At what share of Se replaced by S does the band gap of CdSe (zinc blende) come to 1.525 eV, within 0.030 eV? This is settled by calculations with VASP using r2SCAN. Only the settings 0, 25, 50, 75 and 100 % are accessible to the calculations, which restricts the comparison to these points.

Starting at 25 %, one obtains 1.114 eV. The result falls short of the target, but one run alone does not reveal which way to move, so a further calculation at 0 % follows and gives 1.019 eV. The last step went the wrong way, so the next run is made on the other side, at 75 %, giving 1.363 eV. Moving in the right direction without yet reaching the target, the search proceeds to 100 %, where the result is 1.527 eV. This value is within the tolerance of the target, so no further runs were needed, and the search was complete after four runs.